We have 11 crystals that contain zirconium. We want one with a density of 10.6 g/cm³, give or take 0.2 g/cm³. Each candidate is calculated separately with PET-OMat-S in UPET 0.3.1. One thing is known in advance: the mean atomic mass. This table gives it for each candidate.

```
candidate           mean atomic mass (u)
ZrTi3Si8 (C222)                    38.29
ZrMo2O8 (C2/c)                     37.37
Zr2HfNbW4Si8 (Pm)                  88.37
Zr2Hf3 (R-3m)                     143.58
ZrTiSi4 (Amm2)                     41.91
Zr3Si2GeN8 (Pm)                    36.75
ZrHf (R-3m)                       134.86
Zr2VW3Si3 (Amm2)                   96.57
Zr2HfTiN4 (Pmm2)                   58.10
Ba2ZrHfO6 (P4/mmm)                 64.04
ZrTiV2O8 (C222)                    30.75
```

We can lean on earlier results for crystals that contain zirconium. In those, the density is mostly higher where the mean atomic mass is higher. So we pick candidates with that in mind.

First up is Zr2HfNbW4Si8, which gives 9.4 g/cm³.

We fell short. So we pick Zr2VW3Si3, which has a higher mean atomic mass of 96.57 u. The result is 10.0 g/cm³.

The result is too low, so the next mean atomic mass should be higher. ZrHf has 134.86 u. It gives 9.8 g/cm³.

With ZrHf, we got further from the target. The rule of thumb did not hold here. The mean atomic mass clearly is not the whole story. We fell short. So we pick Zr2Hf3, which has a higher mean atomic mass of 143.58 u. The result is 10.6 g/cm³.

This is close enough to 10.6 g/cm³. So this crystal is the one we wanted.